Goal: a volume per atom of 26.38 Å³ ± 0.01 Å³ for CsAgO (I4/mmm), by varying the strain along [100] under uniaxial stress. Calculations: PBEsol, VASP. The available settings are -0.75, 0, +0.75 and +1.5 %, and no others.

First, at 0 %, the result is 26.29 Å³. Because stretching a crystal usually gives it more volume, a value that is too low calls for +0.75 %. Result: 26.37 Å³. This matches 26.38 Å³ within the tolerance. The search ends after two runs.